# On the choice of share of Si replaced by Al that gives Co2NiPtSi4 (Pm) a desired lattice parameter c

This section follows a search for the share of Si replaced by Al that gives Co2NiPtSi4 (Pm) a lattice parameter c of 6.03 Å, within 0.01 Å, the lattice parameter c being calculated with PBEsol in CP2K. At our disposal are runs at the settings 0, 6.25, 12.5 and 25 % and at no others, and it is within this set that the answer has to be found.

Starting at 0 %, one obtains 5.80 Å. The search began at an end of the available settings, where the result proved too low. With every remaining option on the opposite side, the natural next step was 12.5 %, and it produced 5.91 Å. A linear estimate from the last two results places the target at about 26.1 %, so the next run is made at 25 %, the closest setting available, and gives 6.03 Å. This lies within the tolerance, and the search ends here.